Among 15 films with (11-20) faces, we look for one whose surface energy is 1.169 J/m², give or take 0.060 J/m², using PBE in the unnamed plane-wave code to calculate one candidate after another.

Earlier calculations give the mean nearest-neighbour distance of each candidate, as listed below.

```
candidate           crystal structure    film  mean nearest-neighbour distance (Å)
NiPtSi(11-20)                    P3m1   3.9 Å                                 2.29
Al4CoAg(11-20)                   R-3m   8.3 Å                                 2.42
MgZn3O4(11-20)                   R-3m   6.1 Å                                 2.01
Sb(11-20)                        R-3m   4.4 Å                                 2.89
Cs4PBr(11-20)                    R-3m  12.5 Å                                 3.46
MgZnSeS(11-20)                   P3m1  12.1 Å                                 2.40
GaInAs2(11-20)                    R3m   8.4 Å                                 2.52
Ga3InSb2As2(11-20)               P3m1  10.7 Å                                 2.56
K4ZnSeC(11-20)                    R3m  11.1 Å                                 2.59
CdHgSeS(11-20)                   P3m1   8.6 Å                                 2.56
MgZnCdO3(11-20)                  P3m1   6.3 Å                                 1.98
RbTlSnF6(11-20)                  P3m1   9.3 Å                                 2.18
Ga5As4P(11-20)                    R3m   6.0 Å                                 2.44
AlNi(11-20)                      R-3m   5.5 Å                                 2.43
YNbBe2Si2(11-20)                P-3m1   5.6 Å                                 2.40
```

The search is guided by earlier results for films with (11-20) faces, in which a larger mean nearest-neighbour distance usually came with a lower surface energy.

1. The search starts with Sb(11-20), whose surface energy turns out to be 0.238 J/m².
2. The value is below the target, so the next choice is MgZnSeS(11-20), with a smaller mean nearest-neighbour distance of 2.40 Å, and it gives 0.293 J/m².
3. The value falls short, which calls for a smaller mean nearest-neighbour distance. Next comes MgZnCdO3(11-20), with 1.98 Å, and it yields 1.167 J/m².

This crystal meets the target, and the search stops here.